# Minimum direct gap of AlIn5As2P4 (P3m1) as a function of biaxial strain in the (0001) plane

The aim was to find the biaxial strain in the (0001) plane at which the minimum direct gap of AlIn5As2P4 (P3m1) reached 0.394 eV, within 0.006 eV. This was answered with PBEsol calculations in Quantum ESPRESSO. Runs were possible only at the following settings: -3, -2, -1 and 0 %.

The run at -2 % came first and gave 0.383 eV.
The value was too low. With only one run, the direction was unknown, so a second run followed at 0 %, giving 0.416 eV.
The last two runs, joined by a straight line, met the target near -1.3 %. The next run used -1 %, as near as was available, and gave 0.412 eV.
Results for -2 % and -1 %, neighbouring settings, fell on either side of 0.394 eV, both outside the tolerance, so no setting was found. The result for -2 %, 0.383 eV, was the closest. On a straight line between the two results the target would be reached at about -1.6 %.